Mean nearest-neighbour distance of Zr2HfTiSi8 (Cm) against shear strain between [001] and [010], aiming for a target value

Aim: find the shear strain between [001] and [010] at which Zr2HfTiSi8 (Cm) has a mean nearest-neighbour distance of 2.52 Å, within 0.01 Å. The runs use PBE in VASP. Worth bearing in mind that runs are limited to 0, +2.25, +4.5 and +6.75 %.

At 0 % the calculation returns 2.55 Å.

As the opening run used the end-most setting and the result was too high, the search can only go one way from here. +4.5 % gave 2.52 Å. Inside the tolerance, so no further runs are needed. Two runs in all.